We want to know the biaxial strain in the (001) plane at which MnCoB4 (Pmm2) has a volume per atom of 8.02 Å³, to within 0.03 Å³. The runs below were done with CHGNet 0.3.0 in the chgnet package. Results can be looked up for the settings -1.2, 0, +1.2 and +2.4 %, but not for any intermediate setting.

The search begins with a run at +2.4 %. The result is 8.08 Å³.

At this point the result is too high. It is known that stretching a crystal usually gives it more volume. The search therefore continues with +1.2 %, and the value becomes 7.94 Å³. The search ends without a match. Between +1.2 % and +2.4 % the result crosses 8.02 Å³, yet both miss the tolerance. +2.4 % comes closest, giving 8.08 Å³. By linear interpolation, the target would be reached near +1.9 %.